The question is which of 8 films with (001) faces has an electron affinity of 1.7 eV, within 0.1 eV. I calculate the electron affinity for one candidate at a time with vdW-DF-cx in VASP. For the structures, I used those obtained earlier by relaxation with PBE. For each candidate the band gap is available from earlier calculations and is listed here.

| candidate | crystal structure | film | band gap (eV) |
|---|---|---|---|
| Si3Ge(001) | C2/m | 13.4 Å, H-capped | 1.0 |
| YNbO4(001) | P2/c | 10.6 Å | 3.4 |
| CsGaS2(001) | C2/c | 8.3 Å | 2.5 |
| PtSiS(001) | P2_13 | 11.7 Å | 0.6 |
| AlPO4(001) | P2_1 | 13.5 Å | 4.5 |
| SiO2(001) | P4_12_12 | 5.3 Å | 3.3 |
| HfO2(001) | rutile | 19.4 Å | 3.4 |
| Cs2CdF4(001) | I4/mmm | 14.9 Å | 3.9 |

Among films with (001) faces, a larger band gap has mostly gone with a smaller electron affinity in earlier results. I let this guide my choice.

I begin with SiO2(001) and obtain an electron affinity of 4.8 eV. With the result above the target, I go to a larger band gap and calculate Cs2CdF4(001) (3.9 eV). It gives 1.7 eV. This is the crystal sought. The search is complete.